The question addressed is which of 8 films with (100) faces that contain germanium reaches an electron affinity of 3.265 eV, within 0.050 eV. The electron affinity is obtained candidate by candidate from LDA calculations in SIESTA. The crystal structures used in these calculations had previously been relaxed with PBE.

For each candidate, the band gap is available from earlier calculations. The values are as follows.

| candidate | crystal structure | film | band gap (eV) |
|---|---|---|---|
| Si3GeC2(100) | C2 | 10.2 Å | 0.2 |
| SiGe2Sn(100) | C2/m | 6.8 Å, H-capped | 0.2 |
| Ge4Se5S3(100) | C2 | 15.3 Å | 1.3 |
| Si3Ge2C(100) | Imm2 | 3.6 Å | 0.8 |
| MgGeN2(100) | Pna2_1 | 8.3 Å | 1.2 |
| SiGe5(100) | I-4m2 | 4.0 Å, H-capped | 1.8 |
| Si5Ge(100) | Imm2 | 7.8 Å, H-capped | 1.1 |
| Ge3Sn(100) | Pmn2_1 | 6.3 Å, H-capped | 1.7 |

In earlier results for films with (100) faces that contain germanium, the crystals with a larger band gap mostly have a smaller electron affinity. The search makes use of this.

The first candidate is Si5Ge(100), with a calculated electron affinity of 3.680 eV. As the result exceeds the target, the next candidate should have a larger band gap. Ge3Sn(100), at 1.7 eV, is chosen and yields 3.342 eV. According to a linear estimate based on the last two results, the target corresponds to a band gap of about 1.8 eV. SiGe5(100), at 1.8 eV, is the closest candidate remaining and gives 3.231 eV. Accordingly, this is the crystal sought, and the search is concluded.